# Mean nearest-neighbour distance of Fe3Sn (P6_3/mmc) as a function of biaxial strain in the (0001) plane

For Fe3Sn (P6_3/mmc), the mean nearest-neighbour distance depends on the biaxial strain in the (0001) plane. This search finds the biaxial strain in the (0001) plane that gives a mean nearest-neighbour distance of 2.5480 Å, within 0.0009 Å. The calculations are done with PBE in VASP. The available settings are limited to -0.5, 0, +0.5 and +1 %.

The search starts at 0 %. The result is 2.5361 Å. The current value is too low. It is known that stretching a crystal usually moves its atoms apart. The search therefore moves to +0.5 %, which gives 2.5420 Å. Fitting a straight line to the last two runs gives an estimate of +1.01 %. The run is made at +1 %, the nearest available setting. The result is 2.5477 Å. The result matches the target of 2.5480 Å within the tolerance. No further runs are needed.